The task is to find the strain along [1-100] under uniaxial stress at which the transverse strain of Ta5W2C7 (R-3m) reaches 0.435 %, within 0.060 %, using r2SCAN calculations in the unnamed plane-wave code. Runs are possible at -2, -1, +1 and +2 % only, so the answer has to be one of these settings.

Starting at +1 %, the calculation gives -0.275 %. The value so far is too low. Since a crystal that is stretched in one direction usually shrinks across it, the next setting is -2 %, which gives 0.558 %. Between -2 % and +1 % the value crosses the target. The next run, at -1 %, gives 0.278 %. Between -2 % and -1 %, two neighbouring settings, the result passes through 0.435 %, but neither one lies within the tolerance. The nearest result is 0.558 % for -2 %. A straight line between them would reach the target at roughly -1.6 %.